At which biaxial strain in its plane would the film height of Al2SeS (single layer) come to 4.665 Å, within 0.006 Å? This was determined by r2SCAN calculations in GPAW 26.7.0. The workflow allowed runs at 0, +1, +2 and +3 % and at no other settings.

Starting at 0 %, the calculated value was 4.772 Å.

A value that was too high came from the first run, which had used the setting at the end of the range. The search therefore continued with +1 % on the only side left, and this run gave 4.736 Å.

A straight line through the last two runs reached the target at about +3.0 %. The nearest setting available was +3 %, which gave 4.661 Å.

With the result within the tolerance around the target of 4.665 Å, the search was complete after three runs.